# CaO (rock salt): finding the share of Ca replaced by Zn that gives the wanted Poisson's ratio

The question is at which share of Ca replaced by Zn the Poisson's ratio of CaO (rock salt) reaches 0.27, within 0.01. I answered it with calculations using PET-OMAD-S in UPET 0.3.1. Keep in mind that calculations could only be done for 0, 25, 75 and 100 %.

I began at 25 % and got 0.24. That is too low, and one run doesn't show which way to go, so the second run is at 0 %. It gives 0.22. A straight line through the last two runs reaches the target at about 63 %. The nearest available setting is 75 %, which gives 0.28. That is within tolerance of the target, so the search stops here.